It was to be found at which biaxial strain in the (0001) plane the density of Na3P (P6_3/mmc) comes to 1.82 g/cm³, within 0.01 g/cm³. For this, calculations were run with r2SCAN in GPAW 26.7.0. The settings at which runs are possible are limited to -2, -1, 0, +1 and +2 %.

The first run, at 0 %, gave 1.79 g/cm³. So far the value is too low. The next setting, -2 %, was picked on the side indicated by the fact that stretching a crystal usually lowers its density, and it gave 1.86 g/cm³. From a straight line through the last two runs, the target is expected at about -0.9 %. The closest available setting is -1 %, and it gave 1.82 g/cm³. This agrees with the target of 1.82 g/cm³ within the tolerance. In total, three runs were made.